Take BaAlGeH (P3m1). Which share of Ba replaced by Sr gives it a linear thermal expansion coefficient at 300 K of 12.86 ×10⁻⁶/K, to within 0.07 ×10⁻⁶/K? We'll find out by running PBEsol in VASP 6.6.1. Runs are possible at 0, 33.3, 66.7 and 100 %. That's the full list.

Start with 66.7 %. It comes out at 13.48 ×10⁻⁶/K.

The value is too high. To see which way it moves, we need a second run. At 33.3 % it's 12.99 ×10⁻⁶/K.

The value moved toward the target but stopped short. So we try 0 %, further along. It gives 12.64 ×10⁻⁶/K.

0 % and 33.3 % are neighbours. The target of 12.86 ×10⁻⁶/K lies between their results. Neither result is within the tolerance, though. The closest is 33.3 %, with 12.99 ×10⁻⁶/K. A straight line between the two reaches 12.86 ×10⁻⁶/K at about 21 %.